Among 13 crystals of space group C222, one with a band gap of 4.17 eV, within 0.20 eV, was searched for by calculating candidates one by one with r2SCAN in the unnamed code. The table below lists the known mean atomic mass of each candidate.

| candidate | mean atomic mass (u) |
|---|---|
| Zr3GeO8 | 40 |
| NbMo2Si6 | 50 |
| TaW2Ge6 | 109 |
| Zr2HfTiO8 | 45 |
| Al5InP6 | 36 |
| HfTi3O8 | 38 |
| Si2CO6 | 18 |
| Sn2CO6 | 38 |
| ZrTiSi3Ge | 49 |
| TiTa2Si6 | 64 |
| Ti2NbSi4Ge2 | 50 |
| TaNb2Ge6 | 89 |
| Ge2CO6 | 28 |

For crystals of space group C222, earlier results indicate that the band gap is mostly smaller where the mean atomic mass is higher. This served as a guide in the search.

For Si2CO6, the first candidate, the calculated band gap is 6.68 eV. With the value above the target, we turned to Zr2HfTiO8, whose mean atomic mass is higher at 45 u, giving 3.45 eV. Being too low, the value calls for a lower mean atomic mass. For Al5InP6, with 36 u, the result is 1.95 eV. Moving away from the target, the result of Al5InP6 shows that the mean atomic mass is not the only relevant factor. We continued with further candidates. Next, Ge2CO6 was chosen for its lower mean atomic mass of 28 u, since the previous value was too low. It yields 4.25 eV. No other candidates were needed, because this crystal meets the target of 4.17 eV within the tolerance.